Which of 14 crystals that contain titanium has a band gap of 3.36 eV, to within 0.10 eV? To find out, the band gap is calculated for one candidate at a time with RPBE in GPAW.

The formation energy of every candidate is known from earlier calculations and is listed here.

| candidate | structure | formation energy (eV/atom) |
|---|---|---|
| TiSiO4 | Cmmm | −2.505 |
| TiAlCoMo | F-43m | −0.035 |
| Ba2TiSnO6 | Fm-3m | −2.421 |
| BaSrTiSnO6 | F-43m | −2.434 |
| HfTiN2 | P4/mmm | −1.471 |
| TiTa2C3 | I4/mmm | −0.775 |
| TiO2 | P3_121 | −2.912 |
| Sr2TiSnO6 | Fm-3m | −2.456 |
| TiSi2O6 | C222 | −2.661 |
| Mg2TiSiO6 | R3 | −2.580 |
| TiVC2 | P4/mmm | −0.650 |
| TiN | rock salt | −1.506 |
| TiPb2O6 | C222 | −1.257 |
| TiCoNiMo | F-43m | −0.031 |

Previous results for crystals that contain titanium suggest a useful rule: where the formation energy is higher, the band gap is mostly smaller. The search makes use of this. The first candidate is TiSi2O6, with a band gap of 4.03 eV. The last result is too high. Going to a higher formation energy means Ba2TiSnO6, with −2.421 eV/atom, and its result is 2.50 eV. A straight line through the last two points suggests a formation energy near −2.556 eV/atom. Of those left, Mg2TiSiO6 (−2.580 eV/atom) comes closest, and yields 3.34 eV. With that result, the search has found its crystal, after three runs.